We look for a crystal among 11 crystals that contain antimony whose effective hole mass is 1.40 mₑ, to within 0.02 mₑ. Candidates are calculated one by one with r2SCAN in VASP 6.6.1.

We already have the minimum direct gap of every candidate from earlier calculations. These values are:

| candidate | structure | minimum direct gap (eV) |
|---|---|---|
| Sr4Sb2O | I4/mmm | 1.455 |
| Al2InSbAs2 | Imm2 | 0.889 |
| Al3Ga2Sb4P | R3m | 0.371 |
| GaIn2SbP2 | P3m1 | 0.415 |
| CaMg2SbN | P4/mmm | 0.465 |
| K6NbSbSe8 | R3 | 1.885 |
| La2BeSb2S | P-6m2 | 0.759 |
| B2SbAs | Cm | 0.758 |
| Li6BiSb | R-3m | 1.650 |
| GaBSbAs | R3m | 1.085 |
| ScAl2GaSb4 | Cm | 1.033 |

For crystals that contain antimony, earlier results suggest that a larger minimum direct gap usually comes with a larger effective hole mass, and the search follows this.

For the first candidate, GaIn2SbP2, the effective hole mass comes out as 0.11 mₑ.

Since the value falls short of the target, K6NbSbSe8 was taken next because of its larger minimum direct gap of 1.885 eV. The result is 1.40 mₑ.

This crystal is the one the search was for. It took two runs to find it.